Among 12 crystals that contain tin, a crystal with a transverse speed of sound of 3.25 km/s, within 0.08 km/s, was sought. The transverse speed of sound was calculated for one candidate at a time with PET-OMat-S in UPET 0.3.1. For each candidate, the mean nearest-neighbour distance is available from earlier calculations and is given in the following table.

| candidate | mean nearest-neighbour distance (Å) |
|---|---|
| Cd2Cu3AgSn2Se8 (C2) | 2.503 |
| GeSn4C3 (P-4m2) | 2.284 |
| Si2GeSnC2 (Imm2) | 2.075 |
| NiCuSn (I4/mmm) | 2.562 |
| InCu2Sn (P-6m2) | 2.623 |
| Sc3GeSn (Pm-3m) | 2.720 |
| HfNi4Sn (F-43m) | 2.575 |
| Cu5AgSn2 (Pmm2) | 2.667 |
| Si7Sn (Pm) | 2.390 |
| Cs2SnPbI6 (Pmn2_1) | 3.339 |
| Sn5Te4S (I4/mmm) | 3.061 |
| Ni2Sn (P6_3/mmc) | 2.529 |

Within crystals that contain tin, earlier results link a larger mean nearest-neighbour distance to a lower transverse speed of sound in most cases. The candidates were chosen on this basis.

The first candidate is InCu2Sn, with a transverse speed of sound of 1.64 km/s.

The value lies below the target. Si2GeSnC2, whose mean nearest-neighbour distance is smaller at 2.075 Å, was calculated next and gives 3.57 km/s.

Connecting the last two results by a straight line gives a mean nearest-neighbour distance of about 2.166 Å for the target. The next candidate, GeSn4C3 (2.284 Å), gives 2.61 km/s.

The search ended without a match. From the results obtained and the selection rule, the target crystal is expected to have a mean nearest-neighbour distance between 2.075 Å and 2.284 Å, but none of the untried candidates falls in this interval. The closest value was obtained for Si2GeSnC2, at 3.57 km/s.